This memo reports a search among 15 crystals of space group I4/mmm for one with a formation energy of -0.51 eV/atom, to within 0.08 eV/atom. Candidates are calculated one after another with PBEsol using Quantum ESPRESSO.

Below are the candidates with their mean nearest-neighbour distance, obtained in earlier calculations.

| candidate | mean nearest-neighbour distance (Å) |
|---|---|
| Re3Mo | 2.755 |
| CaCo2As2 | 2.461 |
| ZrHf2C3 | 2.304 |
| Ca2PbO4 | 2.108 |
| LaMn2Si2 | 2.507 |
| Zr3Hf2N5 | 2.250 |
| Li4I2O | 2.203 |
| Hf3CN2 | 2.254 |
| TiNb2N3 | 2.130 |
| BaHg2As2 | 2.901 |
| ScAg2 | 2.878 |
| Au2Sn | 2.818 |
| V2O5 | 1.772 |
| Ni2Cu2Rh | 2.469 |
| Zr2Hf5C7 | 2.305 |

Earlier results for crystals of space group I4/mmm show that those with a larger mean nearest-neighbour distance mostly have a higher formation energy. This guides the choice of candidates.

First up is Zr3Hf2N5, at -1.97 eV/atom. The value is below target. A larger mean nearest-neighbour distance should help, so ScAg2 (mean nearest-neighbour distance 2.878 Å) was run next and gives -0.34 eV/atom. From the last two results, a linear estimate calls for a mean nearest-neighbour distance of roughly 2.813 Å. Next is Au2Sn, with 2.818 Å, returning -0.12 eV/atom. Au2Sn goes against the rule of thumb, showing that mean nearest-neighbour distance does not fully determine the result. Further candidates follow. Next, Re3Mo, picked for its smaller mean nearest-neighbour distance of 2.755 Å because the last value was too high. It returns 0.13 eV/atom. Against expectation, Re3Mo lands further from the target. Mean nearest-neighbour distance alone does not decide the outcome, and the search goes on. With the result too high, the search moves to LaMn2Si2, whose mean nearest-neighbour distance is 2.507 Å, a smaller value. It yields -0.57 eV/atom. The crystal meets the requirement, so no further candidates are checked. Total: five runs.